Task: find the biaxial strain in the (001) plane that gives GaAs (zinc blende) a density of 5.20 g/cm³, within 0.01 g/cm³. The answer comes from rev-vdW-DF2 calculations done in VASP. The available settings are -2, -1, 0, +1 and +2 %, and no others can be run.

The first setting is +1 %, and it gives 5.09 g/cm³.

So far the result is too low. It is known that stretching a crystal usually lowers its density. This points to -1 % as the next setting, which gives 5.21 g/cm³.

This result is close enough to the target, so no further run is needed.